# A screen of films with (11-20) faces by electron affinity

Here the question is which of 11 films with (11-20) faces gives an electron affinity of 2.1 eV. A deviation of 0.1 eV is allowed. The electron affinity is calculated candidate by candidate, using HSE06 in VASP. A separate method was used for the structures. They were relaxed with PBEsol first.

For each candidate, the band gap has already been calculated. The values are collected below.

| candidate | crystal structure | film | band gap (eV) |
|---|---|---|---|
| MgZn3O4(11-20) | P3m1 | 8.1 Å | 3.34 |
| AlInAs2(11-20) | R3m | 6.2 Å | 0.92 |
| MgCdTeS(11-20) | R3m | 8.6 Å | 2.77 |
| Mg5SeS4(11-20) | R3m | 8.1 Å | 4.05 |
| GaCuTeS(11-20) | R3m | 4.0 Å | 2.59 |
| In20As3P15N2(11-20) | – | 10 Å, N at the surface | 1.47 |
| B3BiSbAs(11-20) | P3m1 | 3.7 Å | 1.71 |
| CuCl(11-20) | wurtzite | 9.3 Å | 2.96 |
| InTlS2(11-20) | R-3m | 7.7 Å | 1.75 |
| CsRbTiF6(11-20) | P3m1 | 6.0 Å | 7.17 |
| Al2GaSbAs2(11-20) | P3m1 | 4.1 Å | 2.32 |

Among films with (11-20) faces, a larger band gap mostly goes with a smaller electron affinity. Earlier results show this. We use it to pick the next candidate.

The first calculation is for MgCdTeS(11-20). It gives an electron affinity of 3.6 eV. Too high. The next candidate needs a larger band gap. That is CsRbTiF6(11-20), at 7.17 eV. Its result is 2.1 eV. The search ends here. This crystal is the one sought.